Calculations with CHGNet 0.3.0 in the chgnet package, carried out for one candidate at a time, are used to find which of 10 crystals with the rock-salt structure has a mean nearest-neighbour distance of 2.999 Å within 0.040 Å.

The mean atomic mass of each candidate is already known and is listed below.

| candidate | mean atomic mass (u) |
|---|---|
| FeN | 34.93 |
| ScP | 37.97 |
| LaAs | 106.92 |
| LiCl | 21.20 |
| GaP | 50.35 |
| AgF | 63.43 |
| CaO | 28.04 |
| MgO | 20.15 |
| GeTe | 100.11 |
| SnSe | 98.84 |

The choice of candidates rests on a trend seen in earlier results for crystals with the rock-salt structure, where a higher mean atomic mass mostly comes with a larger mean nearest-neighbour distance.

1. Calculated first, ScP has a mean nearest-neighbour distance of 2.668 Å.
2. Since the result is too low, AgF is chosen next for its higher mean atomic mass (63.43 u). Its calculation yields 2.532 Å.
3. Contrary to the guide, the result for AgF lies further from the target. The mean atomic mass alone does not decide the outcome, so the search proceeds. As the result falls short of the target, the next candidate has a higher mean atomic mass. This is LaAs, at 106.92 u, which gives 3.071 Å.
4. By a linear estimate, the target corresponds to a mean atomic mass of about 101.11 u. GeTe, whose mean atomic mass of 100.11 u is nearest among the remaining candidates, yields 3.006 Å.

This crystal thus meets the target of 2.999 Å within the tolerance and ends the search after four runs.